At which biaxial strain in the (010) plane does the strain normal to the plane of Cd3Te2Se (Imm2) come to 1.53 %, within 0.10 %? This was determined from r2SCAN+rVV10 calculations performed in VASP. Runs are available at -1.5, -0.75, +0.75 and +1.5 % and at no other settings.

The first calculation, at -0.75 %, gave 0.77 %. The next setting, -1.5 %, was selected on physical grounds: the value so far was too low, and a crystal that is stretched in a plane usually gets thinner across it. This run gave 1.56 %. The result is within the tolerance, and no further runs were needed. In total the search took two runs.